How to pick, from crystals that contain tungsten, a crystal with a given band gap

In this example we have 16 crystals that contain tungsten and want to find one whose band gap is 0.72 eV, within 0.03 eV. The band gap is calculated for one candidate at a time, using GLLB-SC in GPAW. The geometry of each crystal was taken from a previous relaxation, which used rev-vdW-DF2 as its method.

To guide the search, we use the mean atomic mass, which is already known for every candidate and is listed in the following table.

| candidate | structure | mean atomic mass (u) |
|---|---|---|
| WMoS4 | P-3m1 | 68 |
| WMo3Te5Se3 | P3m1 | 112 |
| WS2 | P6_3/mmc | 83 |
| WMoTe2SeS | P3m1 | 108 |
| W3MoTeSe2S5 | Pm | 91 |
| WTeSe | Pnnm | 130 |
| WTe2 | R3m | 146 |
| W2Te3Se | P-3m1 | 138 |
| WS2 | R3m | 83 |
| W4Te7S | Pm | 138 |
| WMoTe4 | Pmmn | 132 |
| W2Te3Se | C2/m | 138 |
| WMo3Te5S3 | Pm | 100 |
| WMoSe4 | P-6m2 | 99 |
| WMo3S8 | Pmm2 | 61 |
| W4Te7Se | Pm | 142 |

Earlier work on crystals that contain tungsten shows a trend that helps here, since a higher mean atomic mass tends to come with a smaller band gap. Following this trend, we can pick the next candidate more sensibly. We begin with WMoS4, whose band gap comes out as 1.37 eV. Since the result is too high, the next candidate should have a higher mean atomic mass. W2Te3Se (P-3m1), at 138 u, gives 0.70 eV. So this is the crystal we were looking for, with a result close enough to 0.72 eV. The search took two runs.